**Finding the strain along [111] under uniaxial stress that gives SiO2 (Fd-3m) a chosen band gap**

The goal is the strain along [111] under uniaxial stress at which SiO2 (Fd-3m) has a band gap of 5.236 eV, to within 0.020 eV. Each run uses LDA in GPAW. All crystal structures had been relaxed with r2SCAN before these calculations. Calculations can be done for 0, +1.5, +3 and +4.5 % and for no other setting.

We start at 0 % and get 5.319 eV. The value from the first run is too high. That run used an extreme setting, so every remaining setting lies on one side. We try +1.5 % next and get 5.238 eV. Close enough to the target of 5.236 eV. The search ends after two runs.